The task: find, among 9 crystals of four elements, a crystal whose effective electron mass is 1.53 mₑ, within 0.05 mₑ. Each candidate gets its own rSCAN calculation in VASP. Before these calculations, we relax the crystal structures with PBEsol.

From earlier calculations, each candidate has the following band gap:

```
candidate	band gap (eV)
YScAl2O6 (Fm-3m)	2.1
Zr2HfTiO8 (P2/m)	2.2
Al2GaAsP2 (P3m1)	1.5
NaLi3Nb4O12 (R3)	3.7
Zr2HfSiO8 (Pmmm)	2.2
Sc2GaInO6 (P-3m1)	2.8
AlIn2Sb2P (I-4m2)	0.6
AlGa2SbP2 (Cm)	1.1
AlFeBi2O6 (R3)	1.7
```

Earlier results for crystals of four elements show that those with a larger band gap mostly have a larger effective electron mass. We use this to guide the choice. We start with YScAl2O6, whose effective electron mass comes out at 0.71 mₑ. We need a higher value, so we choose Sc2GaInO6, with a larger band gap of 2.8 eV. Its result is 0.32 mₑ. Contrary to the rule of thumb, Sc2GaInO6 takes us further from the target. Clearly, the band gap is not all that counts. Since the value lies below the target, we move to a larger band gap and take NaLi3Nb4O12, at 3.7 eV. It yields 1.52 mₑ. With this crystal the search is complete after three runs, since it is the one we are looking for.